### Search among crystals of space group R-3c for a target maximum zone-centre phonon frequency without LO shift

This search runs through 11 crystals of space group R-3c one at a time, calculating the maximum zone-centre phonon frequency without LO shift with PBEsol in the unnamed code, until one gives 646 cm⁻¹ within 40 cm⁻¹.

The table lists the volume per atom of every candidate, taken from earlier calculations.

```
candidate  volume per atom (Å³)
ScAlO3                     9.40
Au2PdSn3                  21.40
CuPd2Sn3                  19.33
LaAlO3                    10.79
LuYO3                     13.73
Zr3C                      18.40
TiBiO3                    11.89
YAlO3                     10.05
In2O3                     12.75
FeBO3                      8.95
MgCO3                      9.31
```

The search is guided by earlier results for crystals of space group R-3c, in which a larger volume per atom mostly came with a lower maximum zone-centre phonon frequency without LO shift.

The first candidate is ScAlO3. Its maximum zone-centre phonon frequency without LO shift comes out as 749 cm⁻¹. Since the value is above the target, the search moves to a larger volume per atom. LaAlO3, at 10.79 Å³, yields 752 cm⁻¹. Contrary to the rule of thumb, LaAlO3 lies further from the target. Factors other than the volume per atom play a part. The search goes on. Since the value is above the target, the search moves to a larger volume per atom. TiBiO3, at 11.89 Å³, yields 645 cm⁻¹. With this result inside the tolerance, the crystal is identified and the search is complete after three runs.